What biaxial strain in the (001) plane brings the density of HgSe (zinc blende) to 7.91 g/cm³? We accept anything within 0.01 g/cm³ and find it with PBEsol calculations in GPAW 26.7.0. The settings we can run are 0, +1.5, +3 and +4.5 %, and those are the only ones available to us.

We begin at 0 %, which gives 8.00 g/cm³.

The result is too high. It helps to recall that stretching a crystal usually lowers its density. Following that, we try +3 %, which gives 7.91 g/cm³.

That is within the tolerance of the target, so the search ends here.